**Screening defect formation energies of tin vacancies**

Goal: find, among 13 tin vacancies, a crystal whose defect formation energy is 4.49 eV within 0.30 eV. Calculations use PBE in VASP, one candidate at a time.

Previous calculations give these outward shifts of the neighbours for the candidates.

| candidate | crystal structure | defect | mean outward shift of neighbours (Å) |
|---|---|---|---|
| SiGe2Sn | R3m | Sn vacancy, cell of 27 atoms | -0.476 |
| Si2Ge3Sn | P3m1 | Sn vacancy, cell of 23 atoms | -0.378 |
| TaSiSnC | Pmm2 | Sn vacancy, cell of 31 atoms | -0.505 |
| Si3GeSn2 | Imm2 | Sn vacancy (next to 2 Si and 2 Sn), cell of 29 atoms | -0.446 |
| Si2SnC3 | P3m1 | Sn vacancy (site 2 of 2), cell of 35 atoms | -0.056 |
| Mg2GeSnO6 | R3 | Sn vacancy, cell of 39 atoms | 0.203 |
| SnPb | zinc blende | Sn vacancy, cell of 31 atoms | -0.615 |
| TaSi3SnC3 | Pmm2 | Sn vacancy, cell of 31 atoms | -0.011 |
| TiSn3Se2S6 | Cm | Sn vacancy (next to 5 S and 1 Se), cell of 23 atoms | -0.148 |
| SiSnC2 | P3m1 | Sn vacancy (site 1 of 2), cell of 31 atoms | 0.077 |
| Sn | diamond | Sn vacancy, cell of 31 atoms | -0.596 |
| Ni3Sn | P6_3/mmc | Sn vacancy, cell of 23 atoms | -0.057 |
| MgZnSn2O6 | R3 | Sn vacancy (site 1 of 2), cell of 39 atoms | 0.237 |

Earlier results for tin vacancies show that those with a larger outward shift of the neighbours mostly have a higher defect formation energy. This guides the choice among the candidates. Starting with the Sn vacancy in Ni3Sn, the result is 2.36 eV. Below target, so the next pick is the Sn vacancy in Mg2GeSnO6, whose outward shift of the neighbours, 0.203 Å, is larger. Result: 9.82 eV. The linear estimate from the last two results is an outward shift of the neighbours of about 0.017 Å. Of the crystals left, the Sn vacancy in TaSi3SnC3, at -0.011 Å, is nearest, and it gives 2.69 eV. A linear estimate from the last two results places the target near an outward shift of the neighbours of 0.043 Å. The closest remaining candidate is the Sn vacancy in SiSnC2 (0.077 Å), which gives 4.74 eV. That matches the target within tolerance, and the search ends with this crystal.